Among 13 crystals that contain strontium, one with an effective electron mass of 0.950 mₑ, within 0.030 mₑ, was to be found. Candidates were calculated one at a time with PW91 in VASP 6.6.1.

Listed below is the band gap of each candidate, taken from earlier calculations.

| candidate | structure | band gap (eV) |
|---|---|---|
| SrSn2PbO6 | Fm-3m | 1.1 |
| Sr2ScNbO6 | P4/mmm | 0.7 |
| SrAl2B2Se7 | R32 | 1.9 |
| SrY2TiO6 | R32 | 2.1 |
| SrAl2B2S7 | R32 | 2.4 |
| Sr2OsH6 | Fm-3m | 2.4 |
| SrTiSnPbO6 | Pmmm | 2.5 |
| SrAl2B2O7 | R32 | 4.7 |
| SrCaSn2O6 | Fm-3m | 1.2 |
| Ba3SrTaNbO9 | P3m1 | 3.2 |
| SrCaOsH6 | F-43m | 2.5 |
| SrTiO3 | cubic perovskite | 1.8 |
| SrLi3GaTe4 | P-43m | 0.7 |

Among crystals that contain strontium, earlier results indicate that the effective electron mass is mostly larger where the band gap is larger. This served as a guide in the search.

The search was started with SrSn2PbO6, which gave 0.209 mₑ. Too low a result was obtained, and the next candidate, Ba3SrTaNbO9, was picked for its larger band gap of 3.2 eV. Its result is 0.979 mₑ. The tolerance is met, so this is the crystal that was being looked for.